Here's the question. At what biaxial strain in the (10-10) plane does the in-plane stress of KSnAs (P6_3mc) reach −0.606 GPa, within 0.100 GPa? We answer it with PET-MAD-S 1.6 calculations in UPET 0.3.1. We can't pick any setting we like. We can run at -2, -1, +1 and +2 %, and only there.

Let's begin at +2 %. We get 1.026 GPa.

The last value was too high. We know more stretching needs more tensile stress. That tells us the side to search. −1 % is next, and it gives −0.547 GPa.

That is within the tolerance. We stop here.